Using LDA (VWN) in FLEUR, we search 10 crystals with the wurtzite structure for one with a band gap of 0.46 eV, allowing a deviation of 0.09 eV. Candidates are calculated one at a time. Before these calculations, the structures had been relaxed with another method, PBEsol. The table below lists the mean atomic mass of each candidate, which is already known.

\begin{tabular}{lr}
\hline
candidate & mean atomic mass (u) \\
\hline
GeC & 42.32 \\
InAs & 94.87 \\
GePb & 139.91 \\
InP & 72.90 \\
InN & 64.41 \\
SiC & 20.05 \\
GaSb & 95.74 \\
GaP & 50.35 \\
SnC & 65.36 \\
MgS & 28.18 \\
\hline
\end{tabular}

Among crystals with the wurtzite structure, earlier results suggest that the band gap is mostly smaller when the mean atomic mass is higher. The search makes use of this trend. The first candidate is GeC, with a band gap of 2.28 eV. That is too high. Moving to a higher mean atomic mass, we take GaSb, whose mean atomic mass is 95.74 u. Its result is 0.00 eV. Drawing a straight line through the previous two points, the target should be near a mean atomic mass of 84.96 u. The nearest remaining candidate is InAs, at 94.87 u, which gives 0.00 eV. That is too low. Moving to a lower mean atomic mass, we take InP, whose mean atomic mass is 72.90 u. Its result is 0.51 eV. This crystal is the one we were looking for, so the search ends after four runs.